Which of 14 crystals of space group C2 has a density of 6.502 g/cm³, within 0.200 g/cm³? The density is calculated for one candidate at a time with PBE in VASP.

For every candidate, the mean atomic mass is known in advance:

```
candidate   mean atomic mass (u)
Be3CdS4                     33.5
Mg5NiS6                     31.0
Al3BAs4                     48.9
Na4ICl3                     40.7
Ge                          72.6
LiF                         13.0
NaOs2                      134.5
Hf4Si4HO16                  43.3
Cd4SeS3                     78.1
Ge2Sn                       88.0
BaZr2O5                     50.0
Se                          79.0
Mg7Te                       37.2
SeS                         55.5
```

Earlier results for crystals of space group C2 show that those with a higher mean atomic mass mostly have a higher density. This guides the choice among the candidates. The first candidate is LiF, with a density of 1.771 g/cm³. Since the value falls short of the target, SeS follows, with a higher mean atomic mass of 55.5 u. It yields 3.173 g/cm³. Too low. The next candidate should have a higher mean atomic mass, so we take Ge2Sn (88.0 u). Its result is 6.477 g/cm³. That settles the search: this crystal is the one wanted.